The shear modulus of crystals of two elements and the search for a set value

Which of 10 crystals of two elements has a shear modulus of 115.50 GPa, within 3.00 GPa? We calculate the shear modulus with MACE-MPA-0 in MACE, one candidate at a time. From earlier calculations, the volume per atom of each candidate is known:

| candidate | structure | volume per atom (Å³) |
|---|---|---|
| NiPt | P4/mmm | 13.393 |
| GeC | zinc blende | 12.360 |
| AlP | Pa-3 | 19.312 |
| PdRh2 | Immm | 14.517 |
| CeS | rock salt | 23.114 |
| Pd3Pt2 | C2/m | 15.476 |
| Co5Pd3 | P-6m2 | 12.791 |
| PdIr | P4/mmm | 14.695 |
| Mn2Co3 | Immm | 11.084 |
| Co2Ni | CdI2 type | 10.942 |

Earlier results for crystals of two elements give a useful rule. A larger volume per atom mostly comes with a lower shear modulus. So the volume per atom guides the choice.

The first candidate is PdRh2. Its shear modulus comes out at 97.76 GPa. Too low. We move to a smaller volume per atom and pick GeC, whose volume per atom is 12.360 Å³. This gives 114.82 GPa. So this is the crystal we were looking for.